Using PET-OMAD-S in UPET, we calculate the volume per atom of Si2Ge3Pb (C222) at several values of the biaxial strain in the (010) plane until it reaches 24.767 Å³, within 0.070 Å³. Here the available settings are -3, -1.5, 0, +1.5 and +3 %, and results exist for no others.

We begin at +1.5 % and obtain 24.507 Å³. The result up to now is too low. It is known that stretching a crystal usually gives it more volume, so the setting should be changed in that sense, and we therefore try +3 %, obtaining 24.804 Å³. This meets the target of 24.767 Å³ within the tolerance, which ends the search. Interpolating between the runs, we estimate that a value of exactly 24.767 Å³ would lie at about +2.81 %.